This search looks for the biaxial strain in the (100) plane that brings the mean nearest-neighbour distance of Mg2InTlH6 (P4/mmm) to 2.182 Å within 0.001 Å, using UPET with PET-OMat-S. The set of settings that can be run is fixed to 0, +1.2, +2.4 and +3.6 %.

We start at +1.2 % and get 2.175 Å. So far the value is too low, and stretching a crystal usually moves its atoms apart. That points to +2.4 % as the next setting, and it gives 2.178 Å.

A straight line through the last two runs reaches the target at about +4.0 %. The nearest available setting is +3.6 %, which gives 2.182 Å. Since the value is within the tolerance, the workflow stops at this point.